### Matching a target mean nearest-neighbour distance within crystals of space group P-3m1

Question: which of 11 crystals of space group P-3m1 has a mean nearest-neighbour distance of 2.098 Å, within 0.030 Å? The mean nearest-neighbour distance is calculated with PBEsol in VASP, one candidate at a time. Known mean atomic mass of the candidates:

| candidate | mean atomic mass (u) |
|---|---|
| CsAlMo2O8 | 39.98 |
| Cs2TiF6 | 47.52 |
| ZrCo2Si6 | 41.96 |
| Ge2SnTe3 | 107.80 |
| Ce2SO2 | 68.86 |
| Ti5NbN6 | 34.69 |
| Cd3TeSe2 | 103.80 |
| ScMn2Sb2 | 79.67 |
| Cs2ScAgCl6 | 63.13 |
| LiCrTe2 | 78.53 |
| ZnBe2Cu3 | 45.67 |

Among crystals of space group P-3m1, those whose mean atomic mass is higher have mostly shown a larger mean nearest-neighbour distance in earlier results. The search uses this as a guide.

The search starts with ZnBe2Cu3, which gives 2.340 Å. This is too high. The next candidate should have a lower mean atomic mass. Ti5NbN6, at 34.69 u, gives 2.109 Å. This crystal fits the target, so the search stops here.